Which of 11 crystals of space group C2/m has a density of 14.924 g/cm³, to within 0.300 g/cm³? Each candidate is calculated in turn with PBEsol in Quantum ESPRESSO.

The table below gives the known mean atomic mass of every candidate.

```
candidate,mean atomic mass (u)
WMo5N6,62
Ta5Ag3,154
Cu2AgIr,107
CoNiCu,60
Al2Ga2GeO8,30
ScGaCu2O4,38
Si3SnO8,28
HfSi2Ge4SnO16,37
TiMo3C4,48
Zr6AlSb,87
YSc2Ga3N6,39
```

Earlier results for crystals of space group C2/m show that those with a higher mean atomic mass mostly have a higher density, which guides the choice of candidate.

Starting with Zr6AlSb, the result is 6.849 g/cm³. This is too low, so a crystal with a higher mean atomic mass is tried next: Ta5Ag3, whose mean atomic mass is 154 u. It gives 14.734 g/cm³. The search is complete after two runs, as this is the crystal sought.